Task: among 9 crystals that contain aluminium, find one with a formation energy of -0.8352 eV/atom, within 0.0500 eV/atom. Method: LDA. Program: VASP. One candidate per run. Table: volume per atom for each candidate, from earlier calculations.

| candidate | volume per atom (Å³) |
|---|---|
| Al3NiPtRu (P4mm) | 12.83 |
| AlInSe2 (P4/mmm) | 21.87 |
| Hf2Al3Ir (R-3m) | 16.08 |
| TiAl (WC type) | 15.77 |
| Al4InSbAs4 (Imm2) | 24.61 |
| TiAl2 (Cmmm) | 15.18 |
| Zr2Al3In3 (P-4m2) | 18.88 |
| NbAlN2 (R-3m) | 9.24 |
| La2LuAlO6 (C2/m) | 12.28 |

For crystals that contain aluminium, earlier results link volume per atom and formation energy. A larger volume per atom mostly comes with a higher formation energy. The choice below follows this. Start with NbAlN2. The run gives -1.4832 eV/atom. Too low. So the next candidate has a larger volume per atom. This is Al3NiPtRu, at 12.83 Å³. Result: -0.8155 eV/atom. This crystal is the one sought. The search ends.